To find the biaxial strain in the (001) plane that brings the volume per atom of SiGe (zinc blende) to 21.19 Å³ (within 0.02 Å³), I ran a series of r2SCAN calculations with VASP 6.6.1. You can't pick an arbitrary value here. Runs are possible only at -1.5, -1, -0.5 and 0 %.

The first run, at 0 %, gives 21.32 Å³. The value so far is too high. Since stretching a crystal usually gives it more volume, the next setting to try is -0.5 %, and that gives 21.18 Å³. The result is within the tolerance around the target, which ends the search after two runs.